Selecting a crystal by ionisation energy from a set of films that contain germanium

The task is to pick from 10 films that contain germanium the one whose ionisation energy comes within 0.2 eV of 4.8 eV. Calculations with PBE0@PBE in GPAW are run for one candidate at a time. We start from structures that had already been relaxed with r2SCAN.

We start from what earlier calculations have already established, namely the band gap of each candidate, given in the table that follows.

| candidate | crystal structure | film | band gap (eV) |
|---|---|---|---|
| Ge2N2O(110) | Cmc2_1 | 19.7 Å | 4.37 |
| GeSnSeS(11-20) | R3m | 8.0 Å | 2.07 |
| SiGeO4(001) | P-42_1m | 5.6 Å | 5.70 |
| SiGe(100) | Ama2 | 3.9 Å, H-capped | 3.49 |
| Al2SiGeO7(010) | Cm | 11.8 Å | 5.59 |
| GeO2(100) | rutile | 6.6 Å | 4.91 |
| CaGaGeH(11-20) | P3m1 | 8.3 Å | 1.71 |
| Si5Ge(100) | Imm2 | 7.8 Å, H-capped | 2.55 |
| Ge3N4(0001) | P6_3/m | 7.7 Å | 2.80 |
| Si2Ge3Sn(010) | Imm2 | 6.1 Å, H-capped | 2.33 |

Earlier results for films that contain germanium show that those with a larger band gap mostly have a higher ionisation energy, and we use this to guide the choice among the candidates.

1. First we calculate SiGeO4(001) and obtain an ionisation energy of 9.8 eV.
2. We are above the target and therefore move to a smaller band gap. For Si2Ge3Sn(010), at 2.33 eV, we find 4.9 eV.

This crystal is therefore the one we were looking for.